Finding the biaxial strain in the (0001) plane at which GaSe (R3m) reaches a target volume per atom

The volume per atom of GaSe (R3m) should come to 24.38 Å³, within 0.05 Å³. Calculations in GPAW with PBE+D3(BJ) show at which biaxial strain in the (0001) plane this happens. Runs are possible only at -1.6, -0.8, 0, +0.8 and +1.6 %.

The first try uses +1.6 % and yields 25.05 Å³. Because stretching a crystal usually gives it more volume, a value that is too high calls for a step toward 0 %. That run yields 24.54 Å³. A linear estimate places the target at about -0.50 %. Since -0.8 % is the nearest available setting, the next run uses it and gives 24.27 Å³. The search ends without a match. The target of 24.38 Å³ lies between the results for -0.8 % and 0 %, two neighbouring settings, yet both miss by more than the tolerance. -0.8 % comes closest and gives 24.27 Å³. Linear interpolation puts the target at about -0.47 %.